This study searches 10 crystals of space group Cmmm for a longitudinal speed of sound of 4.17 km/s within 0.20 km/s. Each candidate is evaluated in turn with SevenNet-l3i5 as implemented in SevenNet 0.13.0.

Earlier calculations provide the mean nearest-neighbour distance for every candidate, as summarised in the following table.

| candidate | mean nearest-neighbour distance (Å) |
|---|---|
| VMnO4 | 1.9261 |
| ZrTa2NbN4 | 2.2268 |
| Lu3TaO7 | 2.0792 |
| TaNb | 2.8724 |
| ZrGeO4 | 1.9624 |
| TiTeO4 | 2.0214 |
| Al8Ni5Cu2Ir | 2.5124 |
| Mg3ZnO4 | 2.1256 |
| LuYMgGe2 | 2.7534 |
| SnSiO4 | 1.8486 |

Earlier results for crystals of space group Cmmm indicate that those with a larger mean nearest-neighbour distance mostly have a lower longitudinal speed of sound, and this trend guides the choice of candidates.

The initial calculation, for Lu3TaO7, returns a longitudinal speed of sound of 5.51 km/s. The result is above the target, so Al8Ni5Cu2Ir, with a larger mean nearest-neighbour distance of 2.5124 Å, is calculated next and gives 5.39 km/s. Since the result lies above the target, the next candidate should have a larger mean nearest-neighbour distance. The choice is LuYMgGe2 (2.7534 Å), giving 4.25 km/s. Agreement with 4.17 km/s is achieved within the tolerance, identifying this crystal as the one sought.